The task is to find the biaxial strain in the (001) plane at which FeCoNiPt (Pmmm) has a volume per atom of 12.8 Å³, to within 0.1 Å³. The volume per atom is calculated with PBE in SIESTA. We are restricted to runs at -1, 0, +1 and +2 %.

At 0 %, the first calculation gives 12.5 Å³. It is known that stretching a crystal usually gives it more volume. Since the value so far is too low, this points the search toward +2 %, and that setting gives 12.8 Å³. This is within the tolerance of the target, so the search ends here.